Calculations with r2SCAN, performed in GPAW, are used to find the pressure that brings the minimum direct gap of Cu2O (Pn-3m) to 1.026 eV within 0.010 eV. The settings accessible to the calculations are restricted to 0, 4, 8, 12 and 16 GPa.

The search is started at 8 GPa, which yields 0.904 eV. The result falls short of the target. The direction of change cannot be inferred from one run alone, so a second run is made at 16 GPa. It gives 1.023 eV. The target value, 1.026 eV, is thus reached within the tolerance, and the search was stopped.